We searched for the biaxial strain in the (0001) plane that brings the strain normal to the plane of MgCo6Si4Ge2 (P3m1) to 0.854 % within 0.080 %, calculating each setting with PBEsol in the unnamed code. Calculations are available only at -2, -1, +1 and +2 %, so the answer is limited to these settings.

We started at +2 %, which gives -0.744 %.

It is known that a crystal that is stretched in a plane usually gets thinner across it. As the value so far is too low, the search turned to +1 %, where the result was -0.387 %.

By a linear estimate from the last two results the target lies near -2.5 %, so the next run was at -2 %, the closest available, giving 0.898 %.

The result falls within the tolerance, so no further runs are needed. In total the search took three runs.